Suppose we want a crystal with a minimum direct gap of 1.26 eV, give or take 0.05 eV, among 9 crystals that contain zinc. We calculate the minimum direct gap of the candidates one by one with PBEsol, using GPAW. The following table gives, for each candidate, the volume per atom found in earlier calculations.

| candidate | structure | volume per atom (Å³) |
|---|---|---|
| Zn3HgSe4 | P3m1 | 23.910 |
| ZnCuAgSiS4 | I-4 | 18.916 |
| ZnSnN2 | Pna2_1 | 13.334 |
| Zn3HgS4 | P-4m2 | 20.664 |
| ZnCdH2F2 | Cmmm | 11.505 |
| Mg5ZnO6 | P-3m1 | 9.436 |
| ZnCu2SiS4 | I-4 | 17.677 |
| ZnBeCd4Te4Se2 | P3m1 | 28.960 |
| ZrZnCu2S4 | I-42m | 19.405 |

Our choice was guided by earlier results for crystals that contain zinc, which show that those with a larger volume per atom mostly have a smaller minimum direct gap. First we calculate ZnSnN2, which gives 0.15 eV. Since we are below the target, we look for a smaller volume per atom. For Mg5ZnO6 it is 9.436 Å³, and the result is 3.44 eV. Drawing a straight line through the last two results, we expect the target near a volume per atom of 12.019 Å³. The closest remaining candidate is ZnCdH2F2 (11.505 Å³), which yields 1.14 eV. After three runs, the search ends without a match. The results so far and the rule that guided the search indicate that the crystal we want should have a volume per atom between 9.436 Å³ and 11.505 Å³. None of the candidates left untried falls in that range, however. The closest result came from ZnCdH2F2, at 1.14 eV.